Searching crystals of space group Pmmm for a target band gap

Which of 11 crystals of space group Pmmm has a band gap of 2.316 eV, within 0.100 eV? We calculate the band gap for one candidate at a time, with HSE06@PBE in GPAW 26.7.0. PBEsol provides the relaxed structures. The calculations here start from them. The table gives the known mean atomic mass of each candidate.

```
candidate    mean atomic mass (u)
K2SnPbIBr5                   93.1
NaZnHCl2                     32.1
NaZnHBr2                     49.8
BaMgZrHfO6                   52.7
Rb2SnPbIBr5                 102.3
CsSnBr2Cl                    89.4
NaZnHF2                      25.5
Hf2SiGeO8                    48.8
CsGeI2Br                    107.8
Cs2SnPbIBr5                 111.8
BaSrHfPbO6                   70.7
```

Earlier results for crystals of space group Pmmm show that those with a higher mean atomic mass mostly have a smaller band gap. We use this to guide the choice. The search begins with BaMgZrHfO6, at a band gap of 3.517 eV. The result lies above the target. The next candidate needs a higher mean atomic mass. We take CsSnBr2Cl (89.4 u) and get 2.370 eV. This crystal fits the target of 2.316 eV. We end the search here.